## Screening crystals that contain scandium by band gap

The aim is to find, among 13 crystals that contain scandium, one with a band gap of 3.0 eV ± 0.1 eV. Candidates are calculated one by one with TASK in VASP. Structures were taken from an earlier relaxation with HSE06. Known values of the mean atomic mass for all candidates:

| candidate | structure | mean atomic mass (u) |
|---|---|---|
| YSc2InN4 | P2/m | 43.7 |
| ScBN2 | R3m | 20.9 |
| ScTaO4 | P2/c | 48.3 |
| YScAlInN4 | P2/m | 41.5 |
| ScAlN2 | P-4m2 | 25.0 |
| ScN | zinc blende | 29.5 |
| CuScO2 | R-3m | 35.1 |
| ScAgO2 | R-3m | 46.2 |
| ScAuO2 | R-3m | 68.5 |
| LiScO2 | R-3m | 21.0 |
| ScAlIn2N4 | Cmmm | 44.7 |
| Sc2CuAgO4 | P2/m | 40.7 |
| ScVO4 | I4_1/a | 26.6 |

Earlier results for crystals that contain scandium show that those with a higher mean atomic mass mostly have a smaller band gap. This guides the choice.

We start with ScBN2, which gives 3.5 eV.

The value is above the target, so we pick a higher mean atomic mass. ScAlN2 has 25.0 u and gives 3.2 eV.

A linear estimate from the last two results gives a mean atomic mass of about 27.7 u. The closest remaining candidate is ScVO4 (26.6 u), which gives 3.2 eV.

Too high. Next is CuScO2, whose mean atomic mass is higher at 35.1 u. The result is 3.1 eV.

That is within the tolerance, so this crystal is the one sought. The search took four runs.